Calculations with PET-OMAD-S+D3(BJ) in UPET seek the biaxial strain in the (001) plane at which the mean nearest-neighbour distance of BiSb6AsSe12 (Pm) equals 2.768 Å, within 0.001 Å. Calculations are available only at -1, -0.5, 0, +0.5 and +1 %.

The first run is made at 0 %. The result is 2.762 Å. The last result was too low. In general, stretching a crystal usually moves its atoms apart. This led to +0.5 % as the next setting, with a result of 2.765 Å. The last two runs define a straight line. It meets the target at about +1.00 %. The next run is at +1 %, the nearest setting. The result is 2.768 Å. The value is within the tolerance of the target, so the search stopped.